Selecting from crystals that contain germanium by volume per atom

The search covers 14 crystals that contain germanium. Sought: a volume per atom of 29.0 Å³ within 0.7 Å³, calculated with PET-OMat-S in UPET 0.3.1, one candidate per run. Known in advance for all candidates: the mean atomic mass.

| candidate | structure | mean atomic mass (u) |
|---|---|---|
| Li5GeP3 | C2/c | 22 |
| Co2SiGe | P2_1/m | 55 |
| Ni2Ir2SiGe3 | Pm | 93 |
| NiPdSiGe | Pmc2_1 | 66 |
| Si4GeSnC2 | Pm | 41 |
| ZnGeB4 | Pmmm | 30 |
| Si4GeSnN8 | Pm | 30 |
| Na6WGeO8 | P2 | 33 |
| GeSb2Te2S2 | Cm | 91 |
| TaIrGe | half-Heusler | 149 |
| LaAlGe | P-6m2 | 80 |
| CoGe3 | P4_2/mnm | 69 |
| SiGe3Sn4 | P3m1 | 90 |
| SiGeSn2 | C2/m | 85 |

For crystals that contain germanium, mean atomic mass and volume per atom have mostly risen together in earlier results: a higher mean atomic mass, a larger volume per atom. Candidates are picked accordingly.

1. For GeSb2Te2S2, calculated first, the result is 30.9 Å³.
2. A lower mean atomic mass should lower the result. Candidate LaAlGe (80 u) gives 23.7 Å³.
3. Straight-line estimate: mean atomic mass 88 u. Next: SiGe3Sn4, at 90 u. Result 29.4 Å³.

The target was 29.0 Å³, and this crystal meets it. Search stopped after three runs.